At which biaxial strain in the (110) plane does the volume per atom of SnSiO4 (I-4) come to 17.928 Å³, within 0.020 Å³? This question is addressed by PET-OMAD-S calculations performed with UPET 0.3.1. No settings other than -0.5, 0, +0.5 and +1 % were included in the calculations.

An initial run at -0.5 % yields 17.713 Å³.

The present value is too low. Because stretching a crystal usually gives it more volume, the appropriate next setting is 0 %, and this yields 17.803 Å³.

A linear estimate based on the last two runs places the target near +0.69 %. The closest setting available is +0.5 %, which yields 17.936 Å³.

The result agrees with 17.928 Å³ to within the tolerance, so the search ends here, after three runs in total.